## Band gap of crystals that contain gallium: search for a set value

Target: a band gap of 0.796 eV within 0.100 eV. Candidates: 10 crystals that contain gallium. Calculations: B3LYP, the unnamed code, one at a time. Before these calculations, the structures had been relaxed with r2SCAN. The mean atomic mass of each candidate is already known:

| candidate | mean atomic mass (u) |
|---|---|
| Ga7Sb2As2P3 (R3m) | 69.6 |
| Ga2In2As3P (R3m) | 78.1 |
| LiGaSe2 (I-42d) | 58.7 |
| Ga2In2SbAs3 (R3m) | 89.5 |
| LiGaS2 (I-42d) | 35.2 |
| Al3Ga2AsP4 (R3m) | 41.9 |
| GaAgO2 (P3m1) | 52.4 |
| AgGaS2 (P3m1) | 60.4 |
| LiGaSeS (I2_12_12_1) | 46.9 |
| AlGa2In2P5 (Cm) | 55.1 |

In earlier results for crystals that contain gallium, the band gap is mostly smaller where the mean atomic mass is higher. This is used to select among the candidates.

Starting with LiGaSe2, the band gap comes out as 3.456 eV. The result exceeds the target. Next: Ga2In2SbAs3, whose mean atomic mass is higher (89.5 u). Result: 0.000 eV. The linear estimate for the mean atomic mass is about 82.4 u, and of the remaining candidates Ga2In2As3P comes nearest, with 78.1 u. It gives 0.836 eV. This meets the target of 0.796 eV, so the search ends with this crystal.